**A worked search: the elastic constant C11 of crystals with the bcc structure**

In this example we had 8 crystals with the bcc structure and wanted to find one with an elastic constant C11 of 40 GPa, within 10 GPa. We calculated the elastic constant C11 with r2SCAN in VASP 6.6.1, one candidate at a time.

For each candidate, the volume per atom was available from earlier calculations, and we gathered these values into the table below.

| candidate | volume per atom (Å³) |
|---|---|
| Co | 10.960 |
| Mg | 22.361 |
| As | 18.695 |
| Mo | 15.679 |
| Cu | 11.506 |
| Sb | 26.855 |
| Tl | 29.997 |
| Zr | 22.953 |

Our choice was guided by earlier results for crystals with the bcc structure. In those, a larger volume per atom had mostly come with a lower elastic constant C11. Our first calculation was for Co, which gave 282 GPa. The result was above the target. We therefore picked Mg, with a larger volume per atom of 22.361 Å³, and got 39 GPa. Its result fell within the tolerance of the target, and we ended the search after two runs.